Which of 13 crystals of space group P-6m2 that contain fluorine has a maximum zone-centre phonon frequency without LO shift of 420.03 cm⁻¹, within 50.00 cm⁻¹? This was determined by calculating the maximum zone-centre phonon frequency without LO shift of one candidate at a time in VASP with PBEsol.

For each candidate, mean nearest-neighbour distance is already known from earlier calculations and is listed here:

```
candidate  mean nearest-neighbour distance (Å)
MgZnPF                                    2.27
MgZnAsF                                   2.34
KSrCO3F                                   1.83
RbSrCO3F                                  1.85
KSrGeO3F                                  2.03
Mg2ScSe3F                                 2.55
NaCdCO3F                                  1.73
NaSrCO3F                                  1.81
MgZnNF                                    2.03
KSrSiO3F                                  1.96
CsCdCO3F                                  1.84
LaMg2Te3F                                 2.80
KCaCO3F                                   1.77
```

Among crystals of space group P-6m2 that contain fluorine, maximum zone-centre phonon frequency without LO shift mostly falls as mean nearest-neighbour distance rises according to earlier results. This trend was used to pick the next candidate.

1. The search begins with Mg2ScSe3F. Its maximum zone-centre phonon frequency without LO shift comes out as 345.74 cm⁻¹.
2. Too low a value is obtained, so the search moves to a smaller mean nearest-neighbour distance. MgZnAsF, at 2.34 Å, gives 321.04 cm⁻¹.
3. Contrary to the rule of thumb, MgZnAsF moved the result away from the target. Mean nearest-neighbour distance alone does not decide the outcome, and the search goes on. To bring the result up, MgZnPF was tried, having a smaller mean nearest-neighbour distance of 2.27 Å. It gives 376.54 cm⁻¹.

For MgZnPF, 376.54 cm⁻¹ is obtained, close enough to 420.03 cm⁻¹, so the search ends after three runs.